The aim of this series of runs is to find the biaxial strain in the (001) plane at which the volume per atom of Al4GaInAs6 (C222) reaches 23.5 Å³, within 0.1 Å³. Each run is a PBEsol calculation in GPAW 26.7.0. The settings available for runs are -1.2, 0, +1.2 and +2.4 %, and each run uses exactly one of them.

Starting at +2.4 %, the value obtained is 24.3 Å³.
The value so far was too high, and since stretching a crystal usually gives it more volume, the search moved to +1.2 %, which gave 24.0 Å³.
Drawing a straight line through the two most recent results puts the target at about -0.8 %. The closest setting that can be used is -1.2 %, which gives 23.4 Å³.
That result lies close enough to the target of 23.5 Å³, and no further runs were needed.